### Screening crystals of space group P4/mmm that contain nitrogen for a target density

The density is to be calculated, candidate by candidate, for 12 crystals of space group P4/mmm that contain nitrogen until one matches 1.8 g/cm³ within 0.4 g/cm³. All runs use PBE in the unnamed plane-wave code.

Known values of mean atomic mass for the candidates are as follows.

| candidate | mean atomic mass (u) |
|---|---|
| Sc2GaN2 | 37.53 |
| TiTa5N6 | 86.39 |
| Ca3Si2N | 31.74 |
| Zr2ZnN2 | 55.17 |
| Ca2SnN | 53.22 |
| AlBN | 17.27 |
| Mg5SiN2 | 22.20 |
| TaAl3N4 | 39.74 |
| GaIn3SbN | 91.66 |
| Ta3B2N | 96.41 |
| TiB2N3 | 18.58 |
| Al2BN3 | 17.80 |

The choice of the next candidate follows a trend seen in earlier results for crystals of space group P4/mmm that contain nitrogen: a higher mean atomic mass mostly accompanies a higher density.

Starting with Zr2ZnN2, we obtain a density of 6.0 g/cm³. To lower the result, the search moves to a lower mean atomic mass with Mg5SiN2 (22.20 u), which gives 1.7 g/cm³. With the target of 1.8 g/cm³ met, this crystal is the one sought, found after two runs.